To find which of 12 crystals that contain gallium has a bulk modulus of 78.8 GPa within 4.0 GPa, candidates are calculated one at a time with MACE-MPA-0 in MACE.

The table below lists the mean nearest-neighbour distance of every candidate, taken from earlier calculations.

| candidate | structure | mean nearest-neighbour distance (Å) |
|---|---|---|
| GaIn6As7 | R3 | 2.6178 |
| GaAlAs2 | P-4m2 | 2.4778 |
| GdGa3O6 | R3 | 1.9879 |
| Sc2AlGa3P3N3 | Cm | 2.0658 |
| AlGa2InSb4 | P1 | 2.7012 |
| Ga3CuAs2Se2 | P-4m2 | 2.4558 |
| AlGa3In2AsP5 | Cm | 2.4323 |
| Ga2GeO5 | C2/c | 1.8406 |
| AlGaIn2Sb2As2 | Fmm2 | 2.6071 |
| Ga3Sb2As | I-4m2 | 2.6022 |
| La2ScGaO6 | P4/mmm | 2.1281 |
| Ga3InP4 | P-43m | 2.4256 |

For crystals that contain gallium, earlier results suggest that the bulk modulus is mostly lower where the mean nearest-neighbour distance is larger. The choice of candidates follows this trend.

1. The first candidate is GaIn6As7, with a bulk modulus of 53.4 GPa.
2. The value falls short of the target. Next is Ga3CuAs2Se2, which has a smaller mean nearest-neighbour distance (2.4558 Å), and it gives 59.9 GPa.
3. A linear estimate places the target at a mean nearest-neighbour distance of about 1.9848 Å. The nearest candidate still available is GdGa3O6, with 1.9879 Å, and its result is 155.9 GPa.
4. By a linear estimate from the last two results, the target lies near a mean nearest-neighbour distance of 2.3637 Å. The closest remaining candidate is Ga3InP4 (2.4256 Å), which gives 77.9 GPa.

That matches the target of 78.8 GPa, and the search stops with this crystal.